### Strain along [100] under uniaxial stress and the volume per atom of NbCrMo2N4 (P2/m)

Calculations with PBEsol in VASP 6.6.1 show at which strain along [100] under uniaxial stress the volume per atom of NbCrMo2N4 (P2/m) comes to 9.631 Å³, within 0.005 Å³. We can compute results at 0, +0.75, +1.5 and +2.25 %, and at no other setting.

The search begins at 0 %, with a result of 9.561 Å³.

A value that is too low calls for a change of setting. Since stretching a crystal usually gives it more volume, the change went toward +1.5 %. This gave 9.633 Å³.

The value falls within the tolerance. The search took two runs in all.

Interpolation between the runs puts an exact value of 9.631 Å³ near +1.458 %.